Target: a volume per atom of 9.9 Å³, within 0.3 Å³, among 9 crystals of four elements. Method: r2SCAN+D3(BJ) in the unnamed plane-wave code, one candidate per run.

The table gives the known mean atomic mass of all candidates.

| candidate | structure | mean atomic mass (u) |
|---|---|---|
| In3SbAsP | Pmm2 | 95.35 |
| TiReMo2S8 | Pmm2 | 56.87 |
| AlGa4InP6 | R3 | 50.54 |
| Na2La2Zr3O10 | I4/mmm | 44.56 |
| Ca2CuBr2O2 | I4/mmm | 47.93 |
| TaNbMo2S8 | Pm | 60.19 |
| Mg2HfSiO6 | R3 | 35.12 |
| Cu2ZnSnSe4 | I-4 | 78.38 |
| Zn2Ge2AsP3 | C2 | 55.48 |

A guide for the search comes from earlier results for crystals of four elements. Within this group, a higher mean atomic mass mostly goes with a larger volume per atom.

We start with TaNbMo2S8. Its volume per atom comes out as 18.5 Å³.

The value is too high, so the search turns to a lower mean atomic mass: Mg2HfSiO6, at 35.12 u, gives 9.8 Å³.

That is within the tolerance, so this is the crystal the search was meant to find.